For BaTiO3 (R3m), we need the share of Ti replaced by Si at which its lattice parameter c comes to 6.9542 Å within 0.0020 Å. We find it with PET-OMAD-S runs in UPET 0.3.1. Any run has to use one of 0, 7.14, 11.11 and 25 %.

First, at 7.14 %: 6.9494 Å.

Too low so far. To find the right direction, a second run at 25 % is made, giving 7.0509 Å.

The results at 7.14 % and 25 % enclose the target, so 11.11 % comes next and yields 6.9593 Å.

No setting reaches the target. 7.14 % and 11.11 % are neighbours, and 6.9542 Å lies between their results, yet neither falls within the tolerance. The closest is 7.14 %, with 6.9494 Å, and a straight line between the two results meets the target at about 9.1 %.